The aim here is to find the share of Si replaced by Sb that gives PtSi (Pnma) a lattice parameter c of 5.975 Å within 0.005 Å. All calculations were done with PBE in VASP 6.6.1. Only 0, 6.25, 12.5 and 25 % can be used as settings.

The first run, at 12.5 %, gives 6.042 Å. The value is too high. Since one run alone does not indicate the direction, I tried 6.25 % next and obtained 6.004 Å. Drawing a straight line through the two most recent results puts the target at roughly 1.5 %. The nearest setting I can use is 0 %. It gives 5.978 Å. The value is within the tolerance, so the search was complete after three runs.